To find the share of Al replaced by In at which AlGaO3 (R-3) has a lattice parameter a of 4.93 Å, within 0.02 Å, a series of PBE calculations was run in Quantum ESPRESSO. Only the settings 0, 25, 50, 75 and 100 % were available for the runs.

The first run, at 100 %, gives 5.30 Å.
The opening run sat at one end of the available settings, and the value it produced was too high. The remaining candidates all lie on one side, so 75 % comes next. Its result is 5.22 Å.
The last step brought the value closer but not far enough, so 25 % is tried next, with a result of 5.03 Å.
Since the change was in the right direction but too small, the next calculation goes further, to 0 %, and gives 4.92 Å.
This meets the target of 4.93 Å within the tolerance, so the search stops after four runs.
Interpolation between the calculated runs gives about 2.3 % as the setting for exactly 4.93 Å.